At which strain along [010] under uniaxial stress does the transverse strain of CrWN2 (Pmm2) come to -0.226 %, within 0.040 %? Calculations with PBEsol in VASP 6.6.1 answer this. Keep in mind that calculations are possible at -2, -1, +1 and +2 % only.

We start at -2 % and obtain 0.404 %. So far the result is too high, and it is known that a crystal that is stretched in one direction usually shrinks across it. The search therefore continues with +1 % and obtains -0.199 %. That is close enough to -0.226 % to lie within the tolerance, so the search stops after two runs.